Biaxial strain in the (010) plane needed for a given density in Ga2O3 (C2/m)

Target: a density of 5.49 g/cm³ ± 0.01 g/cm³ for Ga2O3 (C2/m). Setting varied: biaxial strain in the (010) plane. Method: GFN1-xTB, run in tblite. Runs are possible only at the following settings: 0, +0.5, +1 and +1.5 %.

A first run at 0 % yields 5.57 g/cm³.
The result so far is too high. As stretching a crystal usually lowers its density, the search moves to +0.5 %, which yields 5.53 g/cm³.
By a straight line through the last two points, the target lies at about +1.00 %. +1 % is nearest and gives 5.49 g/cm³.
The target 5.49 g/cm³ is met within the tolerance, and the search ends.